Which of 10 crystals of three elements has an effective electron mass of 0.357 mₑ, within 0.020 mₑ? We calculate the effective electron mass one candidate at a time with PBEsol in SIESTA.

The table below lists the band gap for every candidate, taken from earlier calculations.

| candidate | band gap (eV) |
|---|---|
| YInN2 (P3m1) | 0.5 |
| MgZn5O6 (C222) | 1.2 |
| Pb4Se3S (P-6m2) | 1.1 |
| ZrSi3C4 (P3m1) | 0.8 |
| Si22GeSn (P1) | 0.4 |
| YAlO3 (R32) | 4.1 |
| LiInO2 (Cmmm) | 1.3 |
| Ca3PbF8 (Pm-3m) | 5.0 |
| KZnSb (P-6m2) | 0.6 |
| Zn4CdSe5 (R3m) | 1.0 |

Earlier results give us a hint for crystals of three elements. Those whose band gap is larger mostly have an effective electron mass that is larger, so we pick candidates with that in mind.

1. We start with KZnSb, whose effective electron mass comes out as 0.064 mₑ.
2. We need to go up, so we try a larger band gap: LiInO2 at 1.3 eV, which gives 0.268 mₑ.
3. Too low. We move to YAlO3, whose band gap is larger at 4.1 eV, and get 0.475 mₑ.

This search ends without a hit. The guiding rule, together with the three runs made, suggests a band gap somewhere from 1.3 eV to 4.1 eV, yet every candidate left to try sits outside that range. The nearest value came from LiInO2, at 0.268 mₑ.